Setting the density of NiAg2Pd (Pmmm) by varying the biaxial strain in the (010) plane

The question is which biaxial strain in the (010) plane gives NiAg2Pd (Pmmm) a density of 10.22 g/cm³, with a tolerance of 0.01 g/cm³. PBE calculations in GPAW settle it. The choice is limited to -0.8, 0, +0.8 and +1.6 %, since calculations are possible at these settings and at no others.

The first run, at -0.8 %, gives 10.30 g/cm³. It is known that stretching a crystal usually lowers its density. Because the current value is too high, the next run used +0.8 % and obtained 10.22 g/cm³. This is within the tolerance. The search is complete after two runs.